Which of these 11 crystals of space group I4mm has a density of 4.54 g/cm³, give or take 0.10 g/cm³? We go through them one by one, computing the density with PET-MAD-S 1.6+D3(BJ) in UPET. Each candidate's mean atomic mass is already available, as listed here:

| candidate | mean atomic mass (u) |
|---|---|
| HCl | 18.23 |
| BaSrTi2O6 | 41.67 |
| TaVO5 | 44.56 |
| ZrHf3Si4S4 | 72.27 |
| ScAlGaN3 | 30.61 |
| Sc4Al2GaN7 | 28.68 |
| Zr3HfSi4S4 | 57.73 |
| YScInN3 | 48.45 |
| ZrTiPb2O6 | 64.95 |
| Ca3TaBiO7 | 51.85 |
| YScAlN3 | 33.81 |

Earlier results for crystals of space group I4mm show that a higher mean atomic mass mostly goes with a higher density, and we use that to pick the next candidate. Our first pick is BaSrTi2O6. It comes out at 5.63 g/cm³. We're above the target, so we pick ScAlGaN3, whose mean atomic mass of 30.61 u is lower. That gives 5.29 g/cm³. The result is too high, so a crystal with a lower mean atomic mass comes next: HCl, with a mean atomic mass of 18.23 u. It gives 1.64 g/cm³. The linear estimate from the last two results is a mean atomic mass of about 28.07 u. Of those left, Sc4Al2GaN7 is nearest, with 28.68 u, and it comes out at 4.70 g/cm³. We were aiming for 4.54 g/cm³, and combining everything computed so far with the rule we searched by, the wanted crystal should have a mean atomic mass between 18.23 u and 28.68 u. The trouble is that no untried candidate lies in that range. Across four runs, the closest value was 4.70 g/cm³, for Sc4Al2GaN7.